Search over biaxial strain in the (001) plane for ScN (rock salt): the mean nearest-neighbour distance should come to 2.246 Å within 0.001 Å. Calculations: SevenNet-l3i5, SevenNet 0.13.0. Only the settings 0, +0.75, +1.5 and +2.25 % are open for runs.

Starting at +2.25 %, the result is 2.228 Å. First run at an extreme setting: the value is too low. All remaining settings lie on one side of it. Next is +0.75 %, with a result of 2.246 Å. That is near enough to 2.246 Å, so the search ends after two runs.